# Searching crystals that contain nitrogen for a crystal with a chosen phonon-limited resistivity at 300 K

The task is to pick out, among 13 crystals that contain nitrogen, one with a phonon-limited resistivity at 300 K of 74.4 μΩ cm, within 0.9 μΩ cm. Each candidate is calculated in turn with r2SCAN in the unnamed plane-wave code.

Previous calculations supply the starting point here, namely the Drude plasma energy of each candidate:

| candidate | Drude plasma energy (eV) |
|---|---|
| WMoN (R3m) | 4.544 |
| ZrWN (P3m1) | 5.066 |
| VW2N3 (R32) | 6.261 |
| LaHfN2 (R-3m) | 5.274 |
| Zr2CN (P-3m1) | 4.378 |
| ZrHfCN (P3m1) | 4.470 |
| Zn2InN (R-3m) | 4.873 |
| HfTiN2 (R-3m) | 7.099 |
| TiTaN (P4/nmm) | 3.679 |
| ZrMoN2 (P-6m2) | 2.789 |
| TaNbCN (R3m) | 6.972 |
| TiN (rock salt) | 7.859 |
| HfNbN (P3m1) | 2.813 |

For crystals that contain nitrogen, previous calculations show that those with a higher Drude plasma energy usually have a lower phonon-limited resistivity at 300 K, and the search makes use of this trend.

First in line is LaHfN2, with a calculated phonon-limited resistivity at 300 K of 21.6 μΩ cm. Since the value is below the target, the search moves to a crystal with a lower Drude plasma energy, namely ZrMoN2 (2.789 eV), which gives 73.8 μΩ cm. This is within the tolerance of the target value, so this crystal is the answer.